Goal: a band gap of 0.168 eV for AlGaIn2S6 (P-6m2), within 0.007 eV, by choosing the pressure. Method: PBE, run in GPAW. Only the settings 0, 0.5, 1 and 2 GPa are open to us.

We begin at 1 GPa. The result is 0.241 eV.

We are above the target. To learn the direction, a second run is needed. At 2 GPa it gives 0.312 eV.

Draw a straight line through the last two results. It meets the target near -0.03 GPa. We run the nearest setting, 0 GPa, and get 0.165 eV.

The result is close enough to 0.168 eV. The search is complete after three runs.